# Locating a target band gap among crystals that contain gallium

The aim was to find which of 16 crystals that contain gallium has a band gap of 0.400 eV to within 0.060 eV. Candidates were calculated one after another with GPAW at the PBE+D3(BJ) level. The mean nearest-neighbour distance of each candidate, as known from earlier calculations, is listed in the following table.

```
candidate        structure  mean nearest-neighbour distance (Å)
Al2GaAs2P            I-4m2                               2.4171
Ga4AsP3              P-43m                               2.3922
GaBP2                 P3m1                               2.0791
GaCl3                 C2/m                               2.3872
Al4Ga2In2Te3Se5         Pm                               2.5157
Ga2Te2S                R3m                               2.6339
Ga6Te2Se3S            P321                               2.4661
GaSbI                P-3m1                               2.9277
GaIn3Se3S               Cm                               2.5448
Ga6In2Te3Se5          P3m1                               2.5507
GaSe             rock salt                               2.7232
Ga4Au4Se5S3           P3m1                               2.4550
Ga8Te2Se5S            P3m1                               2.4828
Al5Ga3Te2Se3S3        P3m1                               2.4631
AlGaSe3             Pmn2_1                               2.3804
Ga2SeS              P2_1/m                               2.4332
```

The choice of the next candidate was based on earlier results for crystals that contain gallium, according to which a larger mean nearest-neighbour distance is mostly accompanied by a smaller band gap.

1. For Al4Ga2In2Te3Se5, the first candidate, the band gap was calculated as 0.790 eV.
2. The value being above the target, the next candidate was Ga2Te2S, which has a larger mean nearest-neighbour distance (2.6339 Å). It gave 0.000 eV.
3. Fitting a straight line to the last two results pointed to a mean nearest-neighbour distance of about 2.5741 Å. Next was Ga6In2Te3Se5, with 2.5507 Å, the nearest available. Result: 0.348 eV.

Since this result lies within the tolerance, the search was concluded with this crystal.